### Required share of Ca replaced by Sr for a target density in Ca (fcc)

This memo tracks a search on Ca (fcc). The share of Ca replaced by Sr is varied until the density is 1.71 g/cm³ within 0.07 g/cm³. All runs use PBE in Quantum ESPRESSO 7.5. Results can be obtained only for 0, 25, 50, 75 and 100 %.

Start at 25 %. Result: 1.91 g/cm³. The value is above target. To find the direction, we run at 75 %. Result: 2.44 g/cm³. By a straight line through the last two results, the target lies at about 6 %. Closest setting: 0 %. It gives 1.58 g/cm³. No available setting hits the target. 1.71 g/cm³ lies between the results of the adjacent settings 0 % and 25 %, and both are outside the tolerance. The nearer one is 0 %, at 1.58 g/cm³. A linear estimate places the target at about 10 %.

The table gives every run described above, in order of execution.

| share replaced (%) | density (g/cm³) |
|---|---|
| 25 | 1.91 |
| 75 | 2.44 |
| 0 | 1.58 |